Setting the density of SiC (zinc blende) by biaxial strain in the (001) plane

This memo tracks a search on SiC (zinc blende). The biaxial strain in the (001) plane is varied until the density is 3.21 g/cm³ within 0.01 g/cm³. All runs use SevenNet-l3i5 in SevenNet. We can run at -2.4, -1.2, 0, +1.2 and +2.4 % and at no other setting.

Run 1 at -2.4 % gives 3.25 g/cm³. It is known that stretching a crystal usually lowers its density. The value is too high, so -1.2 % is the next setting. It gives 3.21 g/cm³. The result is close enough to 3.21 g/cm³. The search ends here, after two runs.